## Screening of crystals of space group P2 for a chosen band gap

This search looks through 13 crystals of space group P2 for a band gap of 4.70 eV, within 0.20 eV. I ran PBE calculations in CP2K for one candidate after another. All structures used here had first been relaxed with PBEsol. Below, each candidate is shown with its mean atomic mass, known in advance.

```
candidate,mean atomic mass (u)
LuScTa2O8,59.2
MgZnW2O8,48.8
Cd2TeSe,107.8
Zr2HfTiO8,44.7
Zn2TeSe,84.3
MgHgW2O8,60.0
MgCdW2O8,52.7
MgTa2SiO8,45.2
KNa5Sb2O8,32.8
MgHfTa2O8,57.7
ZrHfCoNi3Si4,61.7
CoCu2Ag,73.5
ZrSiO4,30.6
```

Earlier results for crystals of space group P2 link the two properties: a higher mean atomic mass mostly means a smaller band gap. I pick the candidate accordingly.

Starting candidate: MgHfTa2O8, result 4.01 eV.

To bring the value up, I picked MgZnW2O8, with a lower mean atomic mass (48.8 u), and got 3.09 eV.

Against the rule of thumb, MgZnW2O8 moved away from the target. Since the mean atomic mass does not decide everything, I carried on. Since the value falls short of the target, I took ZrSiO4, whose mean atomic mass is lower at 30.6 u. The result was 4.63 eV.

This is the crystal the search was meant to find, and no further candidates need checking.